Which of 10 crystals of three elements has a volume per atom of 28.3 Å³, within 0.6 Å³, is determined by calculating the volume per atom for one candidate at a time with PBE in GPAW. Each candidate is listed below with its known mean atomic mass.

\begin{tabular}{lr}
\hline
candidate & mean atomic mass (u) \\
\hline
Hf3SnO8 (Amm2) & 65.18 \\
MnFeO3 (R-3) & 31.76 \\
Mg4CdO5 (Immm) & 28.96 \\
NiRuGe2 (P2\_1) & 76.26 \\
HfGeN2 (P-6m2) & 69.78 \\
AlInPt (half-Heusler) & 112.29 \\
KAu3S2 (C2/m) & 115.69 \\
YAgSb2 (P4/nmm) & 110.07 \\
HfVGe (I4/mmm) & 100.69 \\
Al2B3N5 (Cm) & 15.64 \\
\hline
\end{tabular}

Earlier results for crystals of three elements show that those with a higher mean atomic mass mostly have a larger volume per atom. For crystals of three elements, this is used to guide the choice.

The volume per atom of Mg4CdO5, taken first, comes out as 10.5 Å³.

A higher mean atomic mass is sought because the last value is too low. The candidate KAu3S2 (115.69 u) is taken and gives 28.3 Å³.

This is the crystal that was looked for. The search is concluded after two runs.